## Which of the crystals of space group R3m has the wanted c-axis lattice thermal conductivity at 300 K

One candidate at a time, PET-MAD-S 1.6+D3(BJ) calculations in UPET 0.3.1 give the c-axis lattice thermal conductivity at 300 K of 11 crystals of space group R3m until one reaches 31.60 W/(m K), within 2.00 W/(m K). Earlier calculations give the transverse speed of sound of each candidate:

<table>
<tr><th>candidate</th><th>transverse speed of sound (km/s)</th></tr>
<tr><td>MgCd4Te3Se2</td><td>1.6</td></tr>
<tr><td>Zn2CdHgSe4</td><td>1.8</td></tr>
<tr><td>AlGa4Sb5</td><td>2.3</td></tr>
<tr><td>ZnCd4Te3Se2</td><td>1.6</td></tr>
<tr><td>Zn2CdHgS4</td><td>1.9</td></tr>
<tr><td>AlGa4N5</td><td>4.5</td></tr>
<tr><td>Zn2Cd3Te5</td><td>1.7</td></tr>
<tr><td>AlGa4P5</td><td>3.6</td></tr>
<tr><td>Cd4HgTe3Se2</td><td>1.5</td></tr>
<tr><td>AlGa4As5</td><td>2.9</td></tr>
<tr><td>Cd3Hg2Te5</td><td>1.2</td></tr>
</table>

In earlier results on crystals of space group R3m, transverse speeds of sound and c-axis lattice thermal conductivities at 300 K mostly rise together: a higher transverse speed of sound, a higher c-axis lattice thermal conductivity at 300 K. That guides the choice. To begin, MgCd4Te3Se2 was calculated. It gives 2.56 W/(m K). The last result is below the target, so the search moves to a higher transverse speed of sound. AlGa4Sb5, with 2.3 km/s, gives 31.72 W/(m K). The search ends here, after two runs. This crystal is the one sought.